Among 10 crystals of space group R-3c, a crystal with a mean nearest-neighbour distance of 1.9475 Å, within 0.0300 Å, was sought. Candidates were calculated one after another with PET-MAD-S 1.6 in UPET.

Each candidate's mean atomic mass was available in advance and is shown in the table below.

```
candidate,mean atomic mass (u)
In2O3,56
ZnCO3,25
LiNbSe3,67
LiBiO3,53
YAlO3,33
Al2Se3,58
Rb6Br4O,77
YAlSe3,71
CuAu2Sn3,136
Al2Te3,87
```

Among crystals of space group R-3c, earlier results had shown that a higher mean atomic mass was mostly accompanied by a larger mean nearest-neighbour distance. I used this to choose the next candidate. The first candidate was Al2Te3, whose mean nearest-neighbour distance came out as 2.7816 Å. Since the result was too high, the next candidate was chosen with a lower mean atomic mass. This was YAlO3 (33 u), which gave 1.9605 Å. This crystal met the target within the tolerance, which concluded the search after two runs.